### Setting the strain along [1-100] under uniaxial stress so that GaSe (P-6m2) has the required mean nearest-neighbour distance

Which strain along [1-100] under uniaxial stress gives GaSe (P-6m2) a mean nearest-neighbour distance of 2.4496 Å, within 0.0010 Å? Runs with HSE06+D3 in VASP 6.6.1 settle this. The runs are restricted to -3.6, -2.4, -1.2 and 0 %, and no other settings are available.

The first run, at 0 %, gives 2.4537 Å. At present the value is too high. It is known that stretching a crystal usually moves its atoms apart, so the search moves to -2.4 %. This gives 2.4373 Å. With the target between the values at -2.4 % and 0 %, we take -1.2 % and find 2.4469 Å. Neither -1.2 % nor 0 % gives a result within the tolerance, although the target of 2.4496 Å lies between them and no setting exists in between. The closest result is that of -1.2 %, namely 2.4469 Å. A straight line through the two results meets the target at about -0.7 %.